Calculations with PBE+D3(BJ) in Quantum ESPRESSO were used to locate the biaxial strain in the (0001) plane at which the in-plane stress of GaBPN (P-6m2) came to 12.667 GPa, within 1.000 GPa. Only the settings -2.4, -1.2, +1.2 and +2.4 % were available for the calculations.

We started at +1.2 % and obtained 6.452 GPa. It is known that more stretching needs more tensile stress. As the current value was too low, +2.4 % was tried next and yielded 12.078 GPa. The target of 12.667 GPa was thus met within the tolerance, and no further runs were made.